Crystals that contain vanadium: crystal with a given mean nearest-neighbour distance

We seek, among 10 crystals that contain vanadium, one whose mean nearest-neighbour distance is 2.533 Å within 0.030 Å, calculating the mean nearest-neighbour distance of one candidate at a time with PBEsol in GPAW. Known in advance, the mean atomic mass of every candidate:

\begin{tabular}{lr}
\hline
candidate & mean atomic mass (u) \\
\hline
VSi2 (I4/mmm) & 35.70 \\
VCdO3 (Cmmm) & 42.27 \\
NaV2O5 (Pmmn) & 25.61 \\
TiVSi (R3m) & 42.30 \\
Ti2Ta2VN5 (P-6m2) & 57.86 \\
TaNb2VO10 (Pm) & 41.26 \\
Nb3VN4 (Pmm2) & 48.21 \\
NaVZnO4 (Cmcm) & 29.04 \\
Ba2VCrS6 (P-3m1) & 57.00 \\
KVSe2 (R3m) & 62.00 \\
\hline
\end{tabular}

Earlier results for crystals that contain vanadium show that those with a higher mean atomic mass mostly have a larger mean nearest-neighbour distance. This guides the choice among the candidates.

First candidate: KVSe2, with a mean nearest-neighbour distance of 2.720 Å. Since the last result is too high, the next candidate has a lower mean atomic mass: Ba2VCrS6, at 57.00 u, giving 2.532 Å. The target is 2.533 Å, and this crystal meets it. Total: two runs.